Sought: one of 11 crystals that contain boron with a band gap of 0.90 eV, within 0.10 eV. Candidates are calculated one at a time with PBE+D3(BJ) in GPAW. Before these calculations, each structure was relaxed with PBE. For all candidates the mean atomic mass is known and listed below.

```
candidate  structure  mean atomic mass (u)
GaInBSb3          Cm                  93.4
GaBAs2           R3m                  57.6
Al2GaBP4          Pm                  32.3
Al2GaBN4         I-4                  23.8
AlB7N8            Cm                  13.4
LiBC        P6_3/mmc                   9.9
NaMgBO3         C2/c                  17.7
AlB5P6            Cm                  22.2
Hg2B          rutile                 137.3
Ag2B          rutile                  75.5
BPC2          P222_1                  16.5
```

The choice is guided by earlier results for crystals that contain boron: a higher mean atomic mass usually comes with a smaller band gap.

First candidate: GaInBSb3. Its band gap comes out as 0.00 eV. The value lies below the target, so Ag2B is chosen for its lower mean atomic mass, 75.5 u. It yields 0.00 eV. The result lies below the target, so GaBAs2 is tried next, as its mean atomic mass is lower (57.6 u). It gives 0.20 eV. The value falls short of the target, so the next candidate has a lower mean atomic mass. Al2GaBP4, at 32.3 u, gives 0.94 eV. That is close enough to the target, and this crystal is the one looked for.